Among 8 crystals that contain magnesium, one with a band gap within 0.2 eV of 3.5 eV is sought. Calculations with r2SCAN+D4 in the unnamed plane-wave code are run for one candidate at a time.

Below, each candidate is shown with its mean atomic mass, which is available in advance.

| candidate | structure | mean atomic mass (u) |
|---|---|---|
| MgSe | P6_3mc | 52 |
| MgCl2 | R-3m | 32 |
| MgO | CsCl type | 20 |
| MgV2O6 | C2/m | 25 |
| MgC2 | rutile | 16 |
| MgB2 | AlB2 type | 15 |
| MgAl2O4 | spinel | 20 |
| MgB4 | Pnma | 14 |

Guided by earlier results for crystals that contain magnesium, the search assumes that a higher mean atomic mass mostly means a larger band gap. First in line is MgCl2, with a band gap of 6.4 eV. That is too high, so a crystal with a lower mean atomic mass comes next: MgC2, with 16 u. It gives 2.9 eV. With the result too low, MgO follows, having a higher mean atomic mass of 20 u. It gives 3.6 eV. The search ends here, since this crystal meets the target of 3.5 eV.